## Candidate selection for a required density among crystals that contain strontium

This memo sets out a search among 13 crystals that contain strontium for a density of 5.0 g/cm³ within 0.1 g/cm³, calculating one candidate at a time with LDA in the unnamed plane-wave code.

For guidance, the mean atomic mass of each candidate, already known, is tabulated below.

| candidate | mean atomic mass (u) |
|---|---|
| Sr3MgIrO6 (R-3c) | 52.3 |
| SrCoO2 (P3_121) | 44.6 |
| SrNbO3 (R-3c) | 45.7 |
| SrBiAsO6 (P312) | 51.9 |
| Sr2TiNbO6 (P4/mmm) | 41.2 |
| BaSr2Sn3O6 (C2) | 63.7 |
| SrCaTiSnO6 (Pmm2) | 39.0 |
| SrCaZrTiO6 (I-4) | 36.3 |
| SrTiNiAs2 (I-4m2) | 68.8 |
| Sr2HfNbO6 (P4/mmm) | 54.3 |
| SrSc2NbO6 (R32) | 36.6 |
| SrNbPS6 (P312) | 44.9 |
| SrCaTi4Sn2O12 (I4/mmm) | 37.4 |

Among crystals that contain strontium, a higher mean atomic mass has generally gone with a higher density in earlier results, and the search is steered accordingly. The first calculation, for Sr2HfNbO6, yields 6.9 g/cm³. Being too high, this points towards a lower mean atomic mass. The candidate SrCaZrTiO6, with a mean atomic mass of 36.3 u, gives 5.0 g/cm³. This is the crystal sought, and the search ends after two runs.